This section finds the strain along [100] under uniaxial stress that gives FeCoB (Amm2) a transverse strain of −0.8 %, within 0.1 %. All runs used PET-OMat-S as implemented in UPET 0.3.1. Only -3, -1.5, +1.5 and +3 % are available as settings for the runs.

A first calculation at +1.5 % yields −0.4 %. It is known that a crystal that is stretched in one direction usually shrinks across it. The result so far was too high, so the next setting was +3 %. This gave −0.9 %. This is within the tolerance, and the search ends.